### Finding the strain along [010] under uniaxial stress that gives RbTaO3 (C2/m) the wanted volume per atom

We want the strain along [010] under uniaxial stress that brings the volume per atom of RbTaO3 (C2/m) to 16.699 Å³, allowing 0.010 Å³ either way. Calculations with PBEsol in VASP settle this. The settings we can compute are limited to 0, +1.2, +2.4 and +3.6 %.

The first run, at 0 %, gives 16.546 Å³. With the value too low at this point, the physics helps: stretching a crystal usually gives it more volume. Following that, the next setting is +2.4 %, which gave 16.695 Å³. That is within the tolerance, so the search stops here.